Task: among 11 films that contain ruthenium, locate one whose density of states near the Fermi level lies within 0.04 states/eV per atom of 0.38 states/eV per atom. Each candidate gets its own PBE calculation in VASP 6.6.1.

Earlier calculations give the mean nearest-neighbour distance for each candidate, listed in the table below.

```
candidate	crystal structure	film	mean nearest-neighbour distance (Å)
ZnRuB4(110)	Pmm2	4.9 Å	1.83
Li5Ga6Ru5Si4(110)	–	11 Å, Si at the surface	2.53
Li5Ga6In4Ru5(110)	–	11 Å, In at the surface	2.60
LaRu2P2(101)	I4/mmm	7.6 Å	2.47
TaAlRu2(110)	–	8 Å, Ta at the surface	2.60
AlAgRhRu(110)	F-43m	8.7 Å	2.60
Al10Cu3Ru2(101)	–	10 Å, Ru at the surface	2.48
CoIrRu(100)	Imm2	5.4 Å	2.51
RuReW2(010)	–	9 Å, Ru at the surface	2.67
PtRu(0001)	–	9 Å, Pt at the surface	2.63
CoNiRuSi6(100)	Imm2	5.7 Å	2.33
```

For films that contain ruthenium, earlier results link a larger mean nearest-neighbour distance to a higher density of states near the Fermi level in most cases. That guides which candidate comes next. We begin the search at TaAlRu2(110), which yields 0.79 states/eV per atom. That is too high, so we move to a crystal with a smaller mean nearest-neighbour distance: CoNiRuSi6(100), at 2.33 Å. It gives 0.40 states/eV per atom. The result meets the target of 0.38 states/eV per atom, so this crystal is the answer.